Exercise: which of 14 crystals that contain lead has a minimum direct gap of 1.98 eV, within 0.10 eV? The minimum direct gap is calculated with r2SCAN in GPAW 26.7.0, one candidate at a time. Start with what is known. Earlier calculations give the following mean nearest-neighbour distances for the candidates.

| candidate | mean nearest-neighbour distance (Å) |
|---|---|
| Pb3Te2S (I4/mmm) | 3.073 |
| ZnPb2Te2Se (P3m1) | 2.858 |
| BaHf2PbO6 (Pmm2) | 2.191 |
| BaZrHfPbO6 (I-4) | 2.221 |
| ZrSnPb2O6 (P4mm) | 2.129 |
| SrHf2PbO6 (P4/mmm) | 2.231 |
| CdPbSeS (Pmm2) | 2.664 |
| Ba2TiPbO6 (Fm-3m) | 2.186 |
| TiSnPb2O6 (Pmm2) | 2.049 |
| ZnPbTeSe (P3m1) | 2.683 |
| Si4Ge6SnPb (Pm) | 2.430 |
| HgPbSe2 (P3m1) | 2.747 |
| SnPb5TeSe5 (P3m1) | 3.058 |
| PbTe (P6_3/mmc) | 3.173 |

Among crystals that contain lead, a larger mean nearest-neighbour distance mostly goes with a smaller minimum direct gap. This is known from earlier results, and it guides our choice.

1. The first candidate is SnPb5TeSe5. Its minimum direct gap comes out as 0.51 eV.
2. The value falls short of the target. Next is CdPbSeS, with a smaller mean nearest-neighbour distance, namely 2.664 Å. The calculation gives 1.60 eV.
3. Draw a straight line through the last two points. It meets the target near a mean nearest-neighbour distance of 2.527 Å. The closest remaining candidate is Si4Ge6SnPb (2.430 Å). The result is 0.44 eV.
4. For Si4Ge6SnPb the value moved the wrong way. The rule of thumb fails here. The mean nearest-neighbour distance alone does not decide the result. We continue. We are too low. A crystal with a smaller mean nearest-neighbour distance should help. TiSnPb2O6 has 2.049 Å and gives 2.78 eV.
5. A straight line through the last two results puts the target at a mean nearest-neighbour distance of about 2.179 Å. Of the crystals left, Ba2TiPbO6 comes nearest, with 2.186 Å. It gives 2.05 eV.

This crystal meets the target of 1.98 eV. We stop after five runs.